Tuning the mean nearest-neighbour distance of K3Ta3B2O12 (P-62m) through the share of K replaced by Rb

Here is our question. At which share of K replaced by Rb does the mean nearest-neighbour distance of K3Ta3B2O12 (P-62m) reach 1.853 Å, within 0.001 Å? We answer it with PBEsol calculations in GPAW 26.7.0. Keep in mind that only a few settings are available. They are 0, 33.3, 66.7 and 100 %.

Let us start with 0 %. The result is 1.843 Å. A result that is too low at the outermost setting leaves only one direction open. The subsequent run therefore used 66.7 %, for which the value was 1.850 Å. A linear estimate from the last two runs points to about 95 %. We cannot use that exact value. The closest setting is 100 %, and it gives 1.853 Å. This is within the tolerance. So the search stops here.